We seek, among 17 crystals that contain molybdenum, a crystal whose elastic constant C12 is 241.96 GPa, to within 9.00 GPa. Candidates are calculated one after another with MACE-MPA-0 in MACE 0.3.16.

Earlier calculations give the volume per atom of every candidate. These values are collected in the following table.

| candidate | volume per atom (Å³) |
|---|---|
| Sr3VMoO7 (I4mm) | 13.73 |
| MnMoAsP (P3m1) | 14.21 |
| CoRe6Mo (P-6m2) | 14.58 |
| Hf2MoN3 (I4/mmm) | 11.33 |
| Cs2TlMoF6 (Fm-3m) | 22.71 |
| CoRuMo2 (P4/mmm) | 13.99 |
| MoSO6 (P4/mmm) | 11.86 |
| HfMoSi4 (P4/mmm) | 14.36 |
| TaNbMoC3 (I4mm) | 11.11 |
| ZrMoN2 (P-3m1) | 11.40 |
| Pd4Mo (I4/m) | 15.29 |
| TiMo2N3 (P-6m2) | 9.94 |
| HfMoCN (P-6) | 11.89 |
| CuPtMo6 (Pm-3) | 15.45 |
| NiMo3 (Pm-3n) | 14.67 |
| TiMoSi (half-Heusler) | 17.24 |
| TaWMoN3 (P-6) | 10.79 |

Among crystals that contain molybdenum, a larger volume per atom has in earlier results mostly gone together with a lower elastic constant C12. The search draws on this tendency. The search starts with TiMoSi. The result is 126.94 GPa. The next candidate, Sr3VMoO7, has a smaller volume per atom of 13.73 Å³, since the last result was too low. It gives 86.03 GPa. For Sr3VMoO7, the value moved the wrong way. So the volume per atom does not decide the matter alone. The search proceeds. Since the value is too low, the next candidate should have a smaller volume per atom. For TaWMoN3 (10.79 Å³), the result is 369.52 GPa. The last two results define a straight line. It reaches the target at a volume per atom of roughly 12.11 Å³, so HfMoCN, at 11.89 Å³, is next. Its value is 243.74 GPa. This meets the target of 241.96 GPa within the tolerance. The crystal sought has been found after four runs.